Question: which of these 11 crystals of two elements reaches an electronic permittivity of 4.669, within 0.300? I answer it by calculating candidates one by one with LDA in VASP 6.6.1.

I start from the band gaps found in earlier calculations, listed here for each candidate.

```
candidate    structure  band gap (eV)
BeTe       zinc blende          1.784
TiO2            P3_221          3.419
BaS2              C2/c          1.409
RbF          rock salt          5.671
MgF2            rutile          7.098
AlSb       zinc blende          1.114
AgCl         rock salt          0.637
HfO2          P4_2/mnm          3.866
ZrO2            Pca2_1          3.856
SrO          rock salt          3.068
BSb        zinc blende          0.698
```

In earlier results for crystals of two elements, the electronic permittivity is mostly lower when the band gap is larger. This tells me which candidate to try.

My first choice is RbF, which gives 2.229. The value is too low, so the next candidate is HfO2, with a smaller band gap of 3.866 eV. It yields 4.757. That matches the target of 4.669 within the tolerance, so I stop here.